Calculations with r2SCAN, run in VASP, are used to locate the biaxial strain in the (100) plane at which the mean nearest-neighbour distance of HfGeSn2O8 (Pmmm) comes to 1.9887 Å, with a tolerance of 0.0020 Å. Calculations are available at -1.6, -0.8, 0, +0.8 and +1.6 % and at no other settings.

At +0.8 %, the starting point, the result is 2.0075 Å. With the current result too high, the next step follows from the fact that stretching a crystal usually moves its atoms apart. That step is −0.8 %, and its value is 1.9881 Å. This lies within the tolerance of the target, and the search ends after two runs.